The question was which of 10 crystals of four elements had a volume per atom of 13.1 Å³, within 0.5 Å³. The volume per atom was calculated for one candidate at a time with PBEsol in VASP 6.6.1.

Below, the already known mean atomic mass is listed for every candidate.

| candidate | structure | mean atomic mass (u) |
|---|---|---|
| ZrSn2PbO8 | Cmm2 | 55 |
| KSn2BiO6 | P4/mmm | 58 |
| Zn2GaNiSb2 | P-4m2 | 84 |
| Rb2SeI3Cl3 | R3m | 82 |
| KTi2BiO6 | I-42m | 44 |
| In3Ni6CuAg2 | P-6m2 | 81 |
| HfTiTa2O8 | Cmm2 | 60 |
| BaCaLi2H6 | Fm-3m | 20 |
| ZnCdAsCl | P-6m2 | 72 |
| CuAgAs2S2 | Pmn2_1 | 64 |

The search was guided by a trend seen earlier for crystals of four elements: where the mean atomic mass was higher, the volume per atom was mostly larger as well.

The calculation for ZnCdAsCl, the starting candidate, gave 24.3 Å³. The result was too high, so a crystal with a lower mean atomic mass was taken next: KTi2BiO6, whose mean atomic mass is 44 u. It gave 11.7 Å³. The result was too low, so a crystal with a higher mean atomic mass was taken next: KSn2BiO6, whose mean atomic mass is 58 u. It gave 13.3 Å³. This crystal matched the target of 13.1 Å³, and the search was ended after three runs.